# Finding the right pressure for the lattice parameter c of MgSiO3 (Cmcm)

Our aim was to tune the pressure until the lattice parameter c of MgSiO3 (Cmcm) came within 0.002 Å of 6.636 Å. All runs were done in VASP with r2SCAN. The runs were limited to 0, 1.5, 3 and 4.5 GPa, so no other settings were available to us.

The run at 0 GPa comes out at 6.650 Å. Our current value is too high. From physics we expect that pressure usually shortens the lattice parameters. Following that, we chose 1.5 GPa, and it gave 6.637 Å. That is within the tolerance, so the search stops here.